This section finds the pressure giving H13C14S2N2 (P-1) a maximum zone-centre phonon frequency without LO shift of 3144.5 cm⁻¹, within 2.0 cm⁻¹, using r2SCAN+D3(BJ) calculations in the unnamed plane-wave code. The permitted settings are 0, 1.5, 3 and 4.5 GPa. No other values can be requested.

Run 1: 0 GPa, result 3111.5 cm⁻¹.

The search started at an end of the setting range. That run gave a value below the target, so the remaining candidates all lie on one side of it. 3 GPa is next and gives 3143.5 cm⁻¹. That lies within the tolerance, so no further runs are made.